Effective hole mass across crystals of four elements: locating a target value

The search covers 16 crystals of four elements, looking for an effective hole mass of 0.55 mₑ with a tolerance of 0.04 mₑ. Each candidate is calculated separately with PBEsol in the unnamed plane-wave code.

The table below lists the minimum direct gap of every candidate, taken from earlier calculations.

| candidate | structure | minimum direct gap (eV) |
|---|---|---|
| GaCu2BiSe4 | I-4 | 0.97 |
| Mg2Zn2CdS5 | I-4m2 | 2.04 |
| Al2GaInSb4 | Pmm2 | 0.50 |
| MgCd5Se3S3 | P3m1 | 0.68 |
| Al3GaIn2N6 | P3m1 | 0.76 |
| LaScGa2O6 | I-42m | 3.20 |
| B4SbAsP2 | Cm | 0.95 |
| Al2InSb2As | Cm | 0.54 |
| ZrTiCo2Bi2 | P-4m2 | 1.00 |
| Tl2CuAuO2 | C2/m | 1.12 |
| Be2GeSnAs4 | I-4 | 0.83 |
| Y2GaInO6 | P-6m2 | 2.64 |
| Mg2Zn2CdSe5 | I-4m2 | 1.36 |
| TiSnPb2O6 | P4mm | 2.23 |
| Cs2GePbI6 | Fm-3m | 0.75 |
| AlGa2SbP2 | Imm2 | 0.69 |

For crystals of four elements, earlier results link a larger minimum direct gap with a larger effective hole mass in most cases, which indicates where to look next. The search opens with Mg2Zn2CdSe5, at 0.35 mₑ. The value is too low, which points to a larger minimum direct gap. The next candidate, Mg2Zn2CdS5 at 2.04 eV, gives 0.55 mₑ. This crystal is the one sought, which ends the search after two runs.